# Finding the biaxial strain in the (001) plane that gives ZrHfMo2N4 (Pmm2) a wanted mean nearest-neighbour distance

The task: find the biaxial strain in the (001) plane at which ZrHfMo2N4 (Pmm2) has a mean nearest-neighbour distance of 2.174 Å, to within 0.001 Å. Each run is a PBEsol calculation in VASP. Only the settings -2, -1, 0, +1 and +2 % are available for runs.

We start at 0 % and get 2.193 Å. The current value is too high. Since stretching a crystal usually moves its atoms apart, we choose -2 %, and the result is 2.174 Å. This is within the tolerance, so the search stops here.